The aim was to find the strain along [100] under uniaxial stress at which RuP2 (Pnnm) attained a maximum zone-centre phonon frequency without LO shift of 507 cm⁻¹ within 1 cm⁻¹. Calculations were performed with PBEsol in GPAW. Only the settings 0, +1, +2 and +3 % were available for the calculations.

We started at 0 % and obtained 509 cm⁻¹. An extreme setting was used first, and its result was too high. This left settings on one side only. Of these, +2 % was calculated next, with a result of 503 cm⁻¹.

A linear estimate based on the last two runs gave about +0.7 %, and the next calculation was made at the nearest setting, +1 %. It gave 506 cm⁻¹. This met the target of 507 cm⁻¹ within the tolerance, completing the search after three runs.